At which pressure does the density of Pd5SiSn (R3m) come to 10.740 g/cm³, within 0.060 g/cm³? Calculations with PBE in VASP are used to answer this. The available settings are limited to 0, 4, 8 and 12 GPa.

A first run at 0 GPa yields 9.561 g/cm³.
So far the result is too low. It is known that pressure raises the density. This points to 4 GPa as the next setting, and it gives 10.141 g/cm³.
The linear estimate from the last two runs is about 8.1 GPa. The closest setting that can be run is 8 GPa, and it gives 10.438 g/cm³.
The last two runs define a straight line that meets the target at about 12.1 GPa. Running at the nearest available setting, 12 GPa, gives 10.705 g/cm³.
This run is within the tolerance. No further settings are tried.

All runs are summarised below in order of execution.

| pressure (GPa) | density (g/cm³) |
|---|---|
| 0 | 9.561 |
| 4 | 10.141 |
| 8 | 10.438 |
| 12 | 10.705 |